Exercise: at which share of Te replaced by S does the lattice parameter a of In2Te3 (Imm2) reach 3.991 Å, within 0.020 Å? Calculations with PBE in the unnamed code answer this. Runs are possible only at 0, 33.3, 66.7 and 100 %.

At 66.7 %, the first run gives 4.061 Å. This is too high, and one run cannot show which way to go, so a second run is made at 0 %. It gives 4.462 Å. Moving this way made things worse. A run at 100 %, on the other side, gives 4.004 Å. Close enough to 3.991 Å, within the tolerance. Done.